## Finding the thickness of a film with (11-20) faces that gives GeSe (R3m) a chosen minimum direct gap

My aim was to find the thickness of a film with (11-20) faces for which the minimum direct gap of GeSe (R3m) comes to 0.95 eV with an accuracy of 0.02 eV. I did this with LDA in SIESTA. All structures were taken from an earlier relaxation with PBEsol. I could only run the calculations at 3.9, 9.8, 15.7 and 21.5 Å.

At 9.8 Å, where I began, the value came out as 0.81 eV.

The value was below the target, but with only one run I did not know in which direction to change the setting. I therefore tried 3.9 Å next and got 0.95 eV.

Since this lies within the tolerance, I took it as the final result and stopped.